**Screening crystals of space group R-3m that contain palladium for a target mean nearest-neighbour distance**

The search is for a crystal among 12 crystals of space group R-3m that contain palladium whose mean nearest-neighbour distance is 2.6411 Å within 0.0200 Å. Calculations with SevenNet-0 in SevenNet 0.13.0 are done for one candidate at a time.

The known values of mean atomic mass for all candidates are given in the following table.

| candidate | mean atomic mass (u) |
|---|---|
| TaPd | 143.7 |
| LaPd2Si | 95.0 |
| NaPd4Sb2 | 98.9 |
| AlPd | 66.7 |
| CoPdRu2Si8 | 49.3 |
| LiY3Cd2Pd2 | 88.9 |
| LiY3Zn2Pd2 | 77.2 |
| InPd | 110.6 |
| PdPt | 150.8 |
| LiY3Ag2Pd2 | 87.8 |
| Co3NiPd4 | 82.6 |
| Fe2Co3Pd3 | 76.0 |

Previous results on crystals of space group R-3m that contain palladium were used as a guide. For these, a higher mean atomic mass has mostly been accompanied by a larger mean nearest-neighbour distance.

CoPdRu2Si8 was calculated first and gives 2.3556 Å. The value is too low. A candidate with a higher mean atomic mass, NaPd4Sb2 at 98.9 u, was calculated next and yields 2.7389 Å. Taking the last two results as a straight line, the target corresponds to a mean atomic mass of roughly 86.2 u. LiY3Ag2Pd2 (87.8 u) is the nearest remaining candidate, and 2.8141 Å is obtained for it. With LiY3Ag2Pd2, the value moved away from the target, which the rule of thumb did not predict. Mean atomic mass therefore does not account for everything, and more candidates are tried. To bring the result down, AlPd was tried, having a lower mean atomic mass of 66.7 u. It gives 2.6375 Å. With the target of 2.6411 Å matched within tolerance, the search ends at this crystal after four runs.